For TiSiC2 (P-4m2), the aim is to locate the biaxial strain in the (110) plane at which the band gap equals 0.22 eV within 0.01 eV. The runs below were done with PBE in CP2K. For this question the available runs cover -3, -2, -1 and 0 % only.

The opening run is made at 0 % and comes out at 0.31 eV. Too high at the extreme setting, so the next run moves inward. At -1 % the result is 0.29 eV. That moved toward the target without reaching it. Going further, to -2 %, gives 0.25 eV. Taking a straight line through the previous two runs, the target falls at about -2.8 %, and the closest setting that can be used, -3 %, produces 0.22 eV. This meets the target of 0.22 eV within the tolerance, and the search is complete.

The runs described above are listed in the table below in the order in which they were made.

```
strain (%)  band gap (eV)
0                    0.31
-1                   0.29
-2                   0.25
-3                   0.22
```